## Target maximum atomic spin moment among crystals of space group P6_222

Among 10 crystals of space group P6_222, one with a maximum atomic spin moment of 6.76 μB ± 0.10 μB is to be found. PBE+U calculations in VASP 6.6.1 are made for one candidate at a time.

Values of volume per atom, known for each candidate from previous calculations, are summarised in the following table.

```
candidate  volume per atom (Å³)
FeAgGeO4                  16.94
EuPt2B                    17.46
NaMnAlO4                  15.59
EuPt2C                    17.14
CrAgGeO4                  15.15
LiFeGeO4                  15.79
GdPt2C                    16.70
MnAgGeO4                  13.43
CrCuGeO4                  16.86
NaCoGeO4                  15.50
```

For crystals of space group P6_222, earlier results indicate that the maximum atomic spin moment is mostly larger when the volume per atom is larger. This trend was applied when selecting candidates. A first calculation for CrAgGeO4 yields 2.93 μB. The result is below the target. EuPt2B, whose volume per atom is larger (17.46 Å³), is calculated next, and 6.68 μB is obtained. The search is complete at this point. The crystal sought is this one, found after two runs.